The task is to find the pressure at which AlPt (P2_13) has a mean nearest-neighbour distance of 2.575 Å, to within 0.001 Å. The calculations use PBEsol in the unnamed code. Only the following settings are available for runs: 0, 1.5, 3 and 6 GPa.

A first calculation at 0 GPa yields 2.596 Å.

Our current result is too high. We know that pressure usually brings the atoms closer together, and this tells us to move to 3 GPa. There the value is 2.585 Å.

From a straight line through the last two points we estimate 5.7 GPa. The closest setting available is 6 GPa, giving 2.574 Å.

We have reached the target of 2.575 Å within the tolerance, which ends the search.